**Finding the share of Zn replaced by Mg at which Zn4TeSe3 (Cm) reaches a target band gap**

Calculations with LDA in VASP 6.6.1 are used to determine the share of Zn replaced by Mg at which the band gap of Zn4TeSe3 (Cm) equals 1.91 eV, within a tolerance of 0.06 eV. Only the settings 0, 37.5, 62.5, 75 and 100 % can be used in the calculations.

The first run, at 37.5 %, gives 1.17 eV. This lies below the target. A second run at 62.5 % is needed to establish the direction, and it gives 1.55 eV.

The last two runs suggest, by a linear estimate, a setting of about 86 %. The closest one available is 75 %, and it yields 1.68 eV. A straight line through the last two runs reaches the target at about 97 %. The nearest available setting is 100 %, which gives 1.94 eV. With this value the target of 1.91 eV is met within the tolerance, and the search is finished.